This entry records a search among 14 crystals of three elements for a volume per atom of 20.69 Å³, within 0.70 Å³. I run PBE in VASP for one candidate at a time. The candidates and their mean atomic masses, which are already known:

| candidate | structure | mean atomic mass (u) |
|---|---|---|
| Y2Co3Ge5 | C2/c | 71.8 |
| Sr5Zr3Si8 | C2 | 58.5 |
| Sm2Co12P7 | P-6 | 58.3 |
| TaSiGe2 | P3m1 | 88.6 |
| AlCoCu | Pm | 49.8 |
| Si2Ge3Sn7 | P3m1 | 92.1 |
| MgTlH3 | cubic perovskite | 46.3 |
| CaMoO4 | I4_1/a | 33.3 |
| SrAgN | P4_2/mmc | 69.8 |
| TiNi2Rh | P6_3/mmc | 67.0 |
| Al4BiAs3 | P-4m2 | 67.7 |
| LaScF6 | P2/m | 37.2 |
| GeSnPb6 | P-42m | 179.3 |
| NbWC | P3m1 | 96.3 |

Among crystals of three elements, a higher mean atomic mass has mostly gone with a larger volume per atom in earlier results, so I let that guide which candidate to try. The first candidate is Si2Ge3Sn7, and its volume per atom comes out as 30.44 Å³. Too high, so I move to a lower mean atomic mass and pick AlCoCu (49.8 u). The result is 12.37 Å³. The last two results define a straight line that reaches the target at a mean atomic mass of about 69.3 u. Of the candidates not yet calculated, SrAgN (69.8 u) is closest, and its result is 20.20 Å³. This crystal meets the target within the tolerance, and I stopped after three runs.